## Mean nearest-neighbour distance of Th3Ge2 (P4/mbm) as a function of biaxial strain in the (001) plane

At which biaxial strain in the (001) plane does Th3Ge2 (P4/mbm) attain a mean nearest-neighbour distance of 2.865 Å, within a tolerance of 0.002 Å? Calculations with PBEsol in the unnamed code are used to answer this. The set of admissible settings is restricted to -2.25, -1.5, -0.75 and 0 %.

At 0 %, the starting point, the calculation returns 2.914 Å. The present value is too high. As stretching a crystal usually moves its atoms apart, the appropriate next setting is −0.75 %. The calculation at this setting gives 2.896 Å. The straight line through the two latest results crosses the target at about −2.04 %. Accordingly, the next run is made at −2.25 %, the closest available setting. It gives 2.865 Å. The result matches the target within the tolerance, and the workflow stops after three runs.